The question here is which thickness of a film with (100) faces gives Al2O3 (C2/m) an electron affinity of 2.92 eV, within 0.01 eV. It is answered by a series of LDA calculations in CP2K. Before these calculations, the structures had been relaxed with r2SCAN. Calculations are available only at the settings 5.7, 11.5, 17.2 and 22.9 Å.

A first calculation at 22.9 Å gives a value of 2.67 eV. The result of the first run, made at an end of the range, is too low. Only settings on one side are left, and 17.2 Å comes next, giving 2.70 eV.

The last step went in the right direction but not far enough, so the next run is made further on, at 11.5 Å. It gives 2.75 eV. The last run came closer but fell short, so the setting is moved further, to 5.7 Å. This gives 2.92 eV. That result is within the tolerance, and the search is complete after four runs.

The table below lists all runs described above, in the order in which they were carried out.

```
thickness (Å)  electron affinity (eV)
22.9                             2.67
17.2                             2.70
11.5                             2.75
5.7                              2.92
```